At what biaxial strain in the (0001) plane does the density of Co5NiPd2 (P3m1) come to 10.07 g/cm³, give or take 0.04 g/cm³? This search answers the question with LDA calculations run in VASP. Runs are available at -3, -1.5, 0, +1.5 and +3 % and at no other settings.

The search opens with a run at 0 %, which gives 10.46 g/cm³.

The value obtained so far is too high. Since stretching a crystal usually lowers its density, the next run uses +1.5 %, which gives 10.26 g/cm³.

The linear estimate from the last two runs is about +2.9 %. The nearest setting we can use is +3 %, and it gives 10.08 g/cm³.

That is within the tolerance, and the search stops here, after three runs in total.